The minimum direct gap of NaI (rock salt) is to reach 3.58 eV, within 0.01 eV, by choice of the pressure. Runs use LDA in Elk. Structures were relaxed beforehand with PBEsol. Calculations can be run at 0, 0.5, 1, 1.5 and 2 GPa only.

Starting at 0 GPa gives 3.43 eV. Run one, at the limit of the range, gave too low a value, which leaves the settings on one side. Of these, 1 GPa is next and yields 3.58 eV. The result is within the tolerance, and the search stops.